# Finding the biaxial strain in the (0001) plane at which Li2TaNbO6 (R-3) reaches a target density

At which biaxial strain in the (0001) plane does the density of Li2TaNbO6 (R-3) reach 6.271 g/cm³, within 0.020 g/cm³? Runs with PBEsol in VASP 6.6.1 answer this. The available settings are -4.5, -3, -1.5 and 0 %. No other setting can be run.

The search begins at 0 %, with a result of 6.025 g/cm³. It is known that stretching a crystal usually lowers its density. Because the current value is too low, the next run used -1.5 % and obtained 6.142 g/cm³.

By a straight line through the last two runs, the target lies at about -3.2 %. Taking the nearest setting, -3 %, the result is 6.264 g/cm³. This is within the tolerance. The search is complete after three runs.